Setting the volume per atom of MgZn6O7 (Imm2) by adjustment of biaxial strain in the (001) plane

Calculations with PBE in VASP 6.6.1 are used to find the biaxial strain in the (001) plane that brings the volume per atom of MgZn6O7 (Imm2) to 12.418 Å³ within 0.007 Å³. Only the following settings can be evaluated: 0, +1, +2 and +3 %.

A first calculation at +3 % yields 12.501 Å³. At this stage the result is too high. It is known that stretching a crystal usually gives it more volume. The search therefore moves to +2 %, where the value is 12.464 Å³. A linear estimate from the last two runs places the target near +0.8 %. The run is therefore made at +1 %, the closest available setting, and gives 12.416 Å³. This meets the tolerance, and the search is complete after three runs.